The task is to find, among 9 crystals with the wurtzite structure, one with a minimum optical phonon frequency of 38 cm⁻¹ within 2 cm⁻¹. Candidates are calculated one after another using Stillinger-Weber in LAMMPS. The table below lists the mean atomic mass of each candidate, which is already known.

```
candidate,mean atomic mass (u)
CdS,72
HgS,116
HgTe,164
ZnTe,96
GaN,42
HgSe,140
CdSe,96
ZnSe,72
ZnS,49
```

For crystals with the wurtzite structure, previous calculations suggest that as the mean atomic mass rises, the minimum optical phonon frequency tends to fall. We choose the next candidate on that basis.

For CdS, the first candidate, the calculated minimum optical phonon frequency is 96 cm⁻¹.

The value lies above the target, and the next choice is therefore HgSe, with a higher mean atomic mass of 140 u. Its result is 45 cm⁻¹.

This is too high, so the next candidate should have a higher mean atomic mass: HgTe, with 164 u. It gives 38 cm⁻¹.

As this falls within the tolerance, the search ends with this crystal, after three runs in total.